**The density of crystals with the Heusler structure that contain cobalt and a search for a target value**

We look for a density of 7.471 g/cm³, within 0.080 g/cm³, among 9 crystals with the Heusler structure that contain cobalt. The density is calculated with PBE in Quantum ESPRESSO 7.5, one candidate at a time.

The mean atomic mass is already known for every candidate. Here it is:

```
candidate  mean atomic mass (u)
FeCoNi2                   58.04
Co2PtGe                   96.39
Cr2TlCo                   91.83
Co2NiGe                   62.30
TiFeCo2                   55.39
MnCo2Ge                   61.36
Co2PdGe                   74.23
FeCo2Si                   50.45
TiCo2Sn                   71.11
```

Earlier results for crystals with the Heusler structure that contain cobalt link the two properties: a higher mean atomic mass mostly comes with a higher density. This holds for crystals with the Heusler structure that contain cobalt, and we use it to guide the choice.

The first candidate is Cr2TlCo. Its density comes out as 9.574 g/cm³. Too high. The next candidate should have a lower mean atomic mass. We choose TiCo2Sn, whose mean atomic mass is 71.11 u, and get 8.370 g/cm³. A linear estimate through the last two points gives a mean atomic mass of about 55.64 u. Among the remaining crystals, TiFeCo2 is nearest (55.39 u). We get 7.432 g/cm³. This is the crystal we were looking for.